Which of 11 crystals of three elements has a maximum zone-centre phonon frequency without LO shift of 283.24 cm⁻¹, within 30.00 cm⁻¹? We calculate the maximum zone-centre phonon frequency without LO shift for one candidate at a time. Each run uses RPBE in VASP 6.6.1.

Earlier calculations give the mean nearest-neighbour distance of every candidate. These values are listed below.

| candidate | structure | mean nearest-neighbour distance (Å) |
|---|---|---|
| Sc2SO2 | I4/mmm | 2.292 |
| Sn2TeS | P4/mmm | 3.110 |
| HfTa3C4 | Pm-3m | 2.268 |
| Mg3ZnS4 | Pm-3m | 2.623 |
| MgSiN2 | P3m1 | 1.803 |
| GaAgSi | half-Heusler | 2.675 |
| HgPbSe2 | P3m1 | 2.826 |
| Sc2TeO2 | I4/mmm | 2.369 |
| ScInN2 | R-3m | 2.306 |
| TaGaC2 | P6_3mc | 2.049 |
| Al3NiN | Pm-3m | 2.134 |

Earlier results for crystals of three elements show a trend. Those with a larger mean nearest-neighbour distance mostly have a lower maximum zone-centre phonon frequency without LO shift. We use this to choose the next candidate.

GaAgSi is calculated first. Its maximum zone-centre phonon frequency without LO shift is 197.36 cm⁻¹. This is too low. So we pick a crystal with a smaller mean nearest-neighbour distance: Mg3ZnS4, with 2.623 Å. It gives 286.29 cm⁻¹. The tolerance is met. We have found the crystal we were looking for.